For Rb2KNb3O9 (P3m1), the aim is a lattice parameter c of 6.98 Å, within 0.01 Å. The question is what pressure gets there, and PET-OMat-S+D3(BJ) calculations in UPET 0.3.1 answer it. Here the choice is restricted: a run can be set up at 0, 3, 6 and 12 GPa, but nowhere else.

The search opens at 0 GPa, with a result of 7.12 Å.

The result so far is too high, and physics points the way: pressure usually shortens the lattice parameters. Moving accordingly to 3 GPa gives 7.04 Å.

Going by a straight line through the last two runs, the target should be near 5.2 GPa. The nearest setting, 6 GPa, produces 6.99 Å.

That is within the tolerance, so the search ends after three runs.

The table that follows gathers every run in this search, from first to last.

\begin{tabular}{lr}
\hline
pressure (GPa) & c (Å) \\
\hline
0 & 7.12 \\
3 & 7.04 \\
6 & 6.99 \\
\hline
\end{tabular}